**Exercise: tuning the volume per atom of NiPdAs (P-62m) through the strain along [11-20] under uniaxial stress**

The volume per atom of NiPdAs (P-62m) depends on the strain along [11-20] under uniaxial stress. We look for the strain along [11-20] under uniaxial stress at which it equals 14.522 Å³, within 0.005 Å³. All runs use optB88-vdW in CP2K 2026.2. Only the settings 0, +1.2, +2.4 and +3.6 % are available for the calculations.

Start with a run at 0 %. This gives 14.453 Å³.

Physics helps here: stretching a crystal usually gives it more volume. The current value is too low. So we move to +1.2 %. Its result is 14.486 Å³.

A linear estimate from the last two runs gives about +2.5 %. The nearest setting we can use is +2.4 %. There the value is 14.522 Å³.

The value matches the target within the tolerance. The search is complete after three runs.